Which of 13 crystals with the zinc-blende structure had a lattice parameter a of 5.4336 Å, to within 0.0600 Å, was determined by calculating one candidate at a time with MACE-MPA-0+D3(BJ) in MACE.

The mean atomic mass was already known for every candidate, as listed below.

<table>
<tr><th>candidate</th><th>mean atomic mass (u)</th></tr>
<tr><td>BSb</td><td>66</td></tr>
<tr><td>HgSe</td><td>140</td></tr>
<tr><td>GaAs</td><td>72</td></tr>
<tr><td>BeS</td><td>21</td></tr>
<tr><td>AlP</td><td>29</td></tr>
<tr><td>InSb</td><td>118</td></tr>
<tr><td>GaP</td><td>50</td></tr>
<tr><td>AlSb</td><td>74</td></tr>
<tr><td>CdS</td><td>72</td></tr>
<tr><td>ZnO</td><td>41</td></tr>
<tr><td>ZnTe</td><td>96</td></tr>
<tr><td>CdO</td><td>64</td></tr>
<tr><td>HgS</td><td>116</td></tr>
</table>

Earlier results for crystals with the zinc-blende structure had shown that those with a higher mean atomic mass mostly had a larger lattice parameter a. This guided the choice of candidates.

The first candidate was ZnTe, with a lattice parameter a of 6.1185 Å. The value lay above the target. GaP, with a lower mean atomic mass of 50 u, was calculated next and gave 5.4483 Å. This was the crystal that had been looked for, and the search ended.